A volume per atom of 15.582 Å³, within 0.020 Å³, is targeted for Al2Cu (antifluorite) by varying the biaxial strain in the (111) plane. All runs were made in VASP with PBEsol. Only a fixed set of settings can be used for the runs, namely -0.5, 0, +0.5 and +1 %.

A first calculation was made at 0 %, giving 15.672 Å³.

The value so far is too high. Since stretching a crystal usually gives it more volume, the next run uses -0.5 %, which gives 15.579 Å³.

With this, the tolerance is satisfied and the search was stopped.

An interpolation between the calculated points places exactly 15.582 Å³ at roughly -0.484 %.